### Selecting from crystals that contain bromine by band gap

Which of 10 crystals that contain bromine has a band gap of 5.22 eV, within 0.20 eV? The band gap is calculated for one candidate at a time with HSE06@PBE in GPAW. All calculations use structures relaxed beforehand with PBE+D3(BJ). The mean atomic mass, already known, is listed for each candidate below.

<table>
<tr><th>candidate</th><th>mean atomic mass (u)</th></tr>
<tr><td>Be2Br3Cl (Cm)</td><td>48.9</td></tr>
<tr><td>Bi2IBr (Cm)</td><td>156.2</td></tr>
<tr><td>As2SeSBr2 (P2_1/m)</td><td>70.1</td></tr>
<tr><td>In2PBr (Pmn2_1)</td><td>85.1</td></tr>
<tr><td>Mg2Br3Cl (Cm)</td><td>54.0</td></tr>
<tr><td>ZrPbBr2O2 (P4mm)</td><td>81.7</td></tr>
<tr><td>Be2IBr3 (Cm)</td><td>64.1</td></tr>
<tr><td>Mg2PbBr6 (R3m)</td><td>81.7</td></tr>
<tr><td>CdHg3I2Br6 (Pmm2)</td><td>120.6</td></tr>
<tr><td>Be4I5Br3 (P1)</td><td>75.9</td></tr>
</table>

In earlier results for crystals that contain bromine, those with a higher mean atomic mass were mostly the ones with a smaller band gap. This is used to pick the next candidate.

1. The first candidate is In2PBr, with a band gap of 0.61 eV.
2. For Be2Br3Cl, chosen for its lower mean atomic mass of 48.9 u after a result that was too low, the calculation gives 6.72 eV.
3. From a linear estimate through the last two results, the target lies near a mean atomic mass of 57.8 u. The closest remaining candidate is Mg2Br3Cl, at 54.0 u, which gives 5.78 eV.
4. For Be2IBr3, chosen for its higher mean atomic mass of 64.1 u after a result that was too high, the calculation gives 5.90 eV.
5. The result for Be2IBr3 moved away from the target, against the rule of thumb, so the mean atomic mass is not all that counts. The search continues. With the value above the target, Be4I5Br3 is tried next for its higher mean atomic mass of 75.9 u. The result is 5.27 eV.

This is the crystal that was looked for, and the search ends here.